This search looks among 11 crystals of two elements for a density of 8.025 g/cm³ within 0.700 g/cm³. Each candidate is calculated in turn with PET-OMAD-S in UPET.

Below, each candidate is listed with its known mean atomic mass.

```
candidate           mean atomic mass (u)
PtIr7 (Fmm2)                       192.6
SrAg3 (Cu3Au type)                 102.8
Li2Sn5 (P4/mbm)                     86.8
AlAg (Cmmm)                         67.4
Hf3Ge2 (P4/mbm)                    136.1
In6As (R-3m)                       109.1
Ta3Nb (P2/m)                       158.9
AlAs (Pa-3)                         51.0
PtW (Pmma)                         189.5
Rb3W (Fm-3m)                       110.1
NbAu2 (I4/mmm)                     162.3
```

For crystals of two elements, earlier results indicate that density is mostly higher where mean atomic mass is higher. The search uses this to pick candidates.

For the first candidate, AlAs, the density comes out at 4.032 g/cm³. The value lies below the target. A candidate with a higher mean atomic mass is needed. AlAg, at 67.4 u, gives 6.808 g/cm³. From the last two results, a straight line points to a mean atomic mass of about 74.6 u. Closest to that is Li2Sn5, with 86.8 u, which gives 6.301 g/cm³. Contrary to the rule of thumb, the value for Li2Sn5 lies further off, so mean atomic mass does not settle everything. The search goes on from here. Since the result is too low, SrAg3 is chosen next for its higher mean atomic mass of 102.8 u, and it gives 7.661 g/cm³. That matches 8.025 g/cm³ closely enough, so the search stops after four runs.